For Bi4TeSe5 (C2/m), the share of Se replaced by S is sought at which the volume per atom equals 27.44 Å³ within 0.10 Å³. All runs use PET-OMat-S+D3(BJ) in UPET 0.3.1. Calculations are available only at the following settings: 0, 40, 60, 80 and 100 %.

The first run, at 40 %, gives 28.36 Å³.
The result exceeds the target. To find the direction, a second run follows at 80 % and yields 27.45 Å³.
The search is complete after two runs, since the result lies within the tolerance.